Finding the biaxial strain in the (001) plane that gives TaBiTe4 (Pmn2_1) a chosen volume per atom

The aim is to find the biaxial strain in the (001) plane at which TaBiTe4 (Pmn2_1) has a volume per atom of 29.598 Å³, to within 0.040 Å³. Each trial setting is calculated with CHGNet 0.3.0+D3(BJ) using the chgnet package. Runs are available at -1.6, -0.8, 0, +0.8 and +1.6 % and at no other settings.

We begin at 0 % and obtain 29.820 Å³. The value obtained so far is too high. Since stretching a crystal usually gives it more volume, the next run uses -0.8 %, which gives 29.619 Å³. This is within the tolerance, so the search is complete.